Adjusting the mean nearest-neighbour distance of Pd (fcc) by varying the share of Pd replaced by Au

The task is to find the share of Pd replaced by Au at which Pd (fcc) has a mean nearest-neighbour distance of 2.7841 Å, allowing a deviation of 0.0030 Å. To do so, we perform calculations with PET-OMAD-S in UPET 0.3.1. It should be kept in mind that runs are possible at 0, 25, 50, 75 and 100 % and at no other settings.

A first calculation is made at 0 %. The result is 2.7393 Å. With the first run at an end of the range and its result too low, the remaining candidates lie on one side. 25 % is run next and gives 2.7757 Å.

The last step went in the right direction but not far enough, so we go further, to 75 %. This gives 2.8438 Å. Since the results at 25 % and 75 % enclose the target, the next run is at 50 %, between the two. The result is 2.7888 Å. The results for 25 % and 50 % bracket the target of 2.7841 Å, and there is no setting between them. Neither result lies within the tolerance. The best we can report is 50 %, which gives 2.7888 Å, together with a linear estimate of about 41 % for the setting that would meet the target.